This search looked for a crystal among 12 crystals that contain gallium whose band gap came to 1.602 eV within 0.070 eV, calculating each candidate in turn with LDA in FLEUR MaX-R8.1. The geometries used here came from an earlier relaxation with PBE+D3(BJ).

The table below gave the known mean atomic mass of each candidate.

```
candidate,structure,mean atomic mass (u)
Ga3InS4,P3m1,56.53
TaGaSe2S2,Pm,78.79
GaCuCl4,C2/m,45.84
Ga2SeS,P-3m1,62.62
GaCuBr4,C2/m,75.48
GaInSe2,R3m,85.62
Ga2SeS,P6_3mc,62.62
ScGaO3,P3m1,32.54
Al2GaN3,P-3m1,27.62
GaInTeSe,P-3m1,97.78
GaSe,P6_3mc,74.35
Ga2TeSe2,R3m,85.00
```

In earlier results for crystals that contain gallium, those with a higher mean atomic mass had mostly shown a smaller band gap. The candidates were selected on this basis. The first candidate was Ga2SeS (P-3m1), with a band gap of 0.963 eV. The value lay below the target. GaCuCl4, with a lower mean atomic mass of 45.84 u, was calculated next and gave 0.674 eV. Contrary to the rule of thumb, GaCuCl4 gave a result further from the target. The mean atomic mass evidently did not decide everything, and the search continued. Since the value was below the target, the search moved to a lower mean atomic mass with Al2GaN3, at 27.62 u, which gave 2.371 eV. From the last two results, a straight line gave a mean atomic mass of roughly 35.88 u for the target. ScGaO3, with 32.54 u, was nearest among those left and gave 1.648 eV. This crystal met the tolerance, and the search stopped after four runs.